We search for the pressure that brings the density of CsPbI3 (cubic perovskite) to 5.135 g/cm³ ± 0.020 g/cm³. All runs use PBEsol+D3 in GPAW 26.7.0. The available settings are 0, 0.5, 1 and 2 GPa. No other settings can be run.

The search begins at 0 GPa, which gives 5.029 g/cm³. The value so far is too low. Since pressure raises the density, the next setting is 1 GPa. It gives 5.246 g/cm³.

Drawing a straight line through the last two results gives about 0.49 GPa. At 0.5 GPa, the nearest setting, the result is 5.141 g/cm³. That is close enough to 5.135 g/cm³. No further runs are needed.